Which biaxial strain in the (001) plane brings the in-plane stress of Mg2ZnO3 (I4/mmm) to a set value?

The task is to find the biaxial strain in the (001) plane at which Mg2ZnO3 (I4/mmm) has an in-plane stress of 3.53 GPa, within 0.40 GPa. Calculations with rigid-ion Morse in LAMMPS 22 Jul 2025 provide the answer. You can run the calculation only at -1.6, -0.8, +0.8 and +1.6 %.

A first calculation at +1.6 % gives 4.69 GPa. So far the result is too high. We know that more stretching needs more tensile stress. This tells us which side to search, and the next run uses -0.8 %, which gives -2.81 GPa.

The runs at -0.8 % and +1.6 % enclose the target. The next run, at +0.8 % in between, yields 2.49 GPa. None of the available settings works. The results for +0.8 % and +1.6 % enclose the target of 3.53 GPa, and both lie outside the tolerance. Of the two, +0.8 % comes closest with 2.49 GPa. A linear estimate places the target at about +1.18 %.